We have 12 crystals that contain scandium and want one with an effective hole mass of 1.27 mₑ, give or take 0.06 mₑ. The effective hole mass is obtained from PBE calculations in SIESTA, for one candidate after another. The geometries used here come from an earlier relaxation with PBEsol. The following table collects the minimum direct gap of the candidates, as found in earlier calculations.

```
candidate  structure  minimum direct gap (eV)
Mg3ScGaO6        R3m                     2.78
Li4ScNbN4       P2/m                     1.00
YSc2GaN4       I-4m2                     0.59
SrSc2ZrO6        R32                     3.16
Sc2GaBN4        P3m1                     2.55
ScAl2InO6         R3                     3.58
Sc2AlBiO6         Cm                     2.27
Y2ScInN4         R3m                     1.49
ScAl6GaN8       C2/m                     2.90
LaSc2InO6        R32                     2.31
ScGaIn2O6         R3                     2.60
ScAl2GaN4       R-3m                     2.22
```

Earlier results for crystals that contain scandium show that those with a larger minimum direct gap mostly have a larger effective hole mass. This guides the choice of the next candidate.

For the first candidate, ScAl2InO6, the calculation gives 2.09 mₑ. To bring the value down, we pick LaSc2InO6, whose minimum direct gap of 2.31 eV is smaller. This yields 0.81 mₑ. A linear estimate based on the last two results suggests a minimum direct gap of about 2.77 eV. We therefore calculate Mg3ScGaO6, whose minimum direct gap of 2.78 eV is the nearest remaining, and find 1.25 mₑ. That matches 1.27 mₑ within the tolerance, so this crystal is the one sought, found after three runs.